# Finding the strain along [1-100] under uniaxial stress that gives AsI3 (R-3) its desired uniaxial stress

Calculations with r2SCAN+D3(BJ), performed in GPAW, are used to locate the strain along [1-100] under uniaxial stress at which AsI3 (R-3) has a uniaxial stress of 0.211 GPa, within 0.040 GPa. Calculations are available only at the following settings: -1.6, -0.8, +0.8 and +1.6 %.

At -1.6 %, the starting point, the calculation returns -0.414 GPa. It is well established that more stretching needs more tensile stress. As the current result was too low, the setting +0.8 % was the sensible next choice, and it returned 0.202 GPa. The result falls within the tolerance, which concludes the search.